The question here is which pressure brings the mean nearest-neighbour distance of Li2Co3NiO8 (R3m) to 1.8766 Å within 0.0009 Å. It is answered with PBE calculations in VASP. The choice is limited to 0, 1.5, 3, 4.5 and 6 GPa, because runs were possible only at these settings.

We start at 3 GPa, which gives 1.8675 Å.

Up to this point the value was too low. It is known that pressure usually brings the atoms closer together, so the search moved to 1.5 GPa and obtained 1.8720 Å.

A linear estimate from the last two runs puts the target at about 0.0 GPa, so the next run is at 0 GPa, the nearest setting available. It gives 1.8768 Å.

This meets the target within the tolerance, which ended the search.